## Which of the crystals that contain selenium has the desired density?

Our goal is a density of 4.89 g/cm³, within 0.07 g/cm³, and the candidates are 13 crystals that contain selenium. Each is calculated separately with PBEsol using GPAW 26.7.0. Below, the candidates are listed together with their mean atomic mass, which is already known.

\begin{tabular}{lr}
\hline
candidate & mean atomic mass (u) \\
\hline
BaSnSeO2 (P4/mmm) & 73 \\
ZrHfSe4 (Cmmm) & 98 \\
Cd3SeS2 (Imm2) & 80 \\
Cd2TeSe (Pmn2\_1) & 108 \\
Zn3Cd3Se2S4 (P3m1) & 68 \\
Mg2Sn2Te3Se3 (Cm) & 91 \\
Ge4SeS3 (Pm) & 58 \\
Cd5HgTe3Se3 (Cm) & 115 \\
GaAgSeS (Pm) & 72 \\
Ge2Sn2Te2SeS (P4mm) & 94 \\
BeCdSeS (R3m) & 58 \\
CaGeSe3 (R3c) & 70 \\
Lu4AsPSe3 (P-6m2) & 116 \\
\hline
\end{tabular}

In earlier results for crystals that contain selenium, a higher mean atomic mass has mostly been accompanied by a higher density. We use this trend to decide which of the candidates to examine. The search begins with Lu4AsPSe3, which yields 7.70 g/cm³. Because the last value is too high, the next candidate should have a lower mean atomic mass. Ge4SeS3, at 58 u, is chosen and yields 4.85 g/cm³. This is within the tolerance around the target of 4.89 g/cm³, so the crystal sought has been found.